We search for the pressure that brings the lattice parameter c of TaVSe5 (I4mm) to 11.4451 Å within 0.0200 Å, using PBEsol in VASP. We can run calculations only at 0, 0.5, 1, 1.5 and 2 GPa.

A first calculation at 0.5 GPa returns 11.6164 Å. The current result is too high, and pressure usually shortens the lattice parameters. The search therefore tries 1.5 GPa next and obtains 11.3971 Å. Since the results at 0.5 GPa and 1.5 GPa bracket the target, we try 1 GPa, which lies in between, and get 11.5089 Å. This search ends without a qualifying setting. The neighbouring settings 1 GPa and 1.5 GPa bracket the target of 11.4451 Å, and neither falls within the tolerance. The closest result belongs to 1.5 GPa, at 11.3971 Å. Linear interpolation between the two results gives about 1.29 GPa for the target.

All runs described so far appear in the table below in the order they were made.

| pressure (GPa) | c (Å) |
|---|---|
| 0.5 | 11.6164 |
| 1.5 | 11.3971 |
| 1 | 11.5089 |